Among 16 crystals of space group C2/m, we calculate the mean nearest-neighbour distance of one candidate at a time with PBE in GPAW 26.7.0, looking for one within 0.04 Å of 2.76 Å.

The mean atomic mass of every candidate is already known:

| candidate | mean atomic mass (u) |
|---|---|
| Si4Ge | 36.99 |
| NaNiO2 | 28.42 |
| HfTa4NbC4 | 104.32 |
| BiSbTe2S | 123.60 |
| CsRbLi4I6 | 83.96 |
| LiTl2Bi3Se6 | 126.37 |
| AuSbS2 | 95.71 |
| W3Mo4 | 133.62 |
| Ta2As3P | 102.94 |
| Cu7AgO4 | 51.39 |
| Na2GePbS4 | 56.76 |
| ZrTaAlC3 | 55.86 |
| Al2CuAg2 | 66.65 |
| Sn5Te4Se | 118.29 |
| AlGaTe3 | 95.90 |
| Sc2CoIrO6 | 43.71 |

Earlier results for crystals of space group C2/m offer a useful guide: those with a higher mean atomic mass mostly have a larger mean nearest-neighbour distance as well. We start with BiSbTe2S, which comes out at 2.88 Å. The result is above the target, so we turn to a crystal with a lower mean atomic mass, namely Sn5Te4Se (118.29 u), which gives 3.12 Å. Sn5Te4Se breaks the rule of thumb. Its result lies further from the target, which shows that the mean atomic mass alone does not decide the outcome. The next candidate, CsRbLi4I6, has a lower mean atomic mass of 83.96 u and gives 3.00 Å. The value lies above the target. A crystal with a lower mean atomic mass should help, so Al2CuAg2 (66.65 u) is next, giving 2.74 Å. That matches the target of 2.76 Å, so this crystal is the one the search was after.